We want to find the pressure at which MgCu2 (cubic Laves) has a density of 6.74 g/cm³, allowing a tolerance of 0.04 g/cm³. The calculations use PBEsol in VASP 6.6.1. The available settings for this search are 0, 5, 10 and 15 GPa, so the answer has to be taken from these alone.

The initial setting is 0 GPa, and it gives 6.01 g/cm³. Because pressure raises the density, a result that is too low tells us which side of the range to try next. We therefore choose 5 GPa and obtain 6.28 g/cm³. Based on a linear estimate through the last two runs, the target should lie at about 13.5 GPa. At 15 GPa, the nearest available setting, the result is 6.72 g/cm³. This is within the tolerance, and the search ends with three runs in total.